A search over the biaxial strain in the (0001) plane for a chosen band gap of Ga4TeSe3 (P3m1)

At which biaxial strain in the (0001) plane does the band gap of Ga4TeSe3 (P3m1) reach 0.9 eV, within 0.1 eV? We answer this with a series of r2SCAN+rVV10 calculations in the unnamed plane-wave code. All structures had previously been relaxed with PBE+D3(BJ), a different method from the one used for the properties. Only the settings 0, +0.8, +1.6 and +2.4 % were available for the calculations, and any answer must be drawn from them.

We begin at +0.8 %, which yields 0.7 eV. The result lies below the target, and with only one run the direction is unknown, so a second run follows at 0 %, giving 0.9 eV. The value is therefore acceptable, and the search concludes after two runs in total.